At what pressure does the density of ZnBeS2 (P-4m2) come to 3.635 g/cm³, within 0.010 g/cm³? To answer this, we ran calculations with SCAN in VASP 6.6.1 at a sequence of settings. Our runs are restricted to 0, 1.5, 3 and 6 GPa, which means any answer must come from among these points.

The search opened with a run at 0 GPa, which gave 3.434 g/cm³.

The value obtained so far was too low, and since pressure raises the density, the search moved to 3 GPa, which gave 3.542 g/cm³.

The last two runs, joined by a straight line, point to about 5.6 GPa. At 6 GPa, the nearest setting we could use, the calculation gave 3.640 g/cm³.

This lies within the tolerance, so the search ended here after three runs.